The aim is to find the biaxial strain in the plane normal to [001] at which CsPbI3 (cubic perovskite) has a pressure of −0.27 GPa, to within 0.07 GPa. Each trial setting is calculated with r2SCAN using the unnamed code. Runs are available at -0.96, +0.81, +2.7 and +4.76 % and at no other settings.

At +4.76 %, the starting point, the calculation yields −1.01 GPa. The value obtained so far is too low. Since stretching a crystal lowers the pressure in it, the next run uses +2.7 %, which gives −0.65 GPa.

A straight line through the last two runs reaches the target at about +0.5 %. The nearest available setting is +0.81 %, which gives −0.22 GPa. This is within the tolerance, so the search is complete.